**Finding the biaxial strain in the (001) plane that gives Sr2ZrHfO6 (I4/m) a set volume per atom**

Task: find the biaxial strain in the (001) plane at which the volume per atom of Sr2ZrHfO6 (I4/m) reaches 14.53 Å³ within 0.03 Å³, using MACE-MPA-0 calculations in MACE 0.3.16. Runs are possible only at -0.8, 0, +0.8 and +1.6 %.

A first run at 0 % yields 14.18 Å³. The value is too low. Since stretching a crystal usually gives it more volume, the next setting is +0.8 %, which gives 14.35 Å³.

The last two runs, joined by a straight line, point to about +1.65 %. At +1.6 %, the closest available, the result is 14.52 Å³. This lies within the tolerance. Done after three runs.

Here are the runs in the order they were carried out.

| strain (%) | volume per atom (Å³) |
|---|---|
| 0 | 14.18 |
| 0.8 | 14.35 |
| 1.6 | 14.52 |